## Searching crystals that contain oxygen for a given band gap

The candidates are 8 crystals that contain oxygen. The goal is a band gap of 5.4 eV, within 0.1 eV. Each candidate is calculated separately with HSE06@PBE in GPAW. The calculations start from structures that had already been relaxed with PBE.

Each candidate's mean atomic mass is available before the search starts. The values are as follows.

```
candidate         mean atomic mass (u)
Al3GaO6 (Cm)                        25
ZnBeO2 (P3m1)                       27
CaYGaO4 (I4mm)                      38
MgZn2CdO4 (Amm2)                    41
GaAuO3 (C2/c)                       63
ZnO (P4_2/mnm)                      41
Mg5CdO6 (C2/m)                      27
Na2PtO6 (R-3)                       37
```

The choice of candidates is guided by earlier results for crystals that contain oxygen. In these, the band gap is mostly smaller when the mean atomic mass is higher.

1. Candidate one is ZnO. It yields 2.5 eV.
2. The result lies below the target. The search moves to a lower mean atomic mass. The next candidate is Al3GaO6, with 25 u. It yields 5.4 eV.

This is the crystal the search was looking for. It was found after two runs.